Crystals of space group Fm-3m that contain oxygen: looking for a chosen lattice parameter a

The aim is to find, among 8 crystals of space group Fm-3m that contain oxygen, one whose lattice parameter a is 8.1644 Å to within 0.0200 Å. Each candidate is calculated in turn with PBE, using GPAW 26.7.0. For every candidate, the mean atomic mass is known in advance. Here they are:

```
candidate,mean atomic mass (u)
TiMoPb2O6,65.4
BaSrNb2O6,50.7
BaCaHf2O6,63.0
Sr2ZnMoO6,43.3
CaLaTi2O6,37.1
KHf2BiO6,70.1
BaCaTi2O6,36.9
BaCaZr2O6,45.6
```

In earlier results for crystals of space group Fm-3m that contain oxygen, the ones whose mean atomic mass is higher mostly have a lattice parameter a that is larger, so the mean atomic mass is a useful guide here. The search begins with BaCaTi2O6. Its lattice parameter a is 7.9268 Å. Below the target. BaSrNb2O6 has a higher mean atomic mass, 50.7 u, and gives 8.1769 Å. This crystal meets the requirement, which finishes the search after two runs.